### Adjusting biaxial strain in the (0001) plane to reach a specified minimum direct gap in WMoSe2S2 (P3m1)

The aim is to find the biaxial strain in the (0001) plane at which WMoSe2S2 (P3m1) has a minimum direct gap of 1.326 eV, within 0.020 eV. Each run is an LDA (VWN) calculation in FLEUR MaX-R8.1. Structure relaxation was done separately, with PBE+D3(BJ), before these calculations. The choice of setting is restricted to -2.4, -1.2, 0, +1.2 and +2.4 %.

The first run, at 0 %, gives 1.455 eV. The value is too high, and a single point gives no direction. A second run at −1.2 % gives 1.590 eV. A straight line through the last two runs reaches the target at about +1.1 %. The nearest available setting is +1.2 %, which gives 1.330 eV. This matches the target within tolerance. Three runs in total.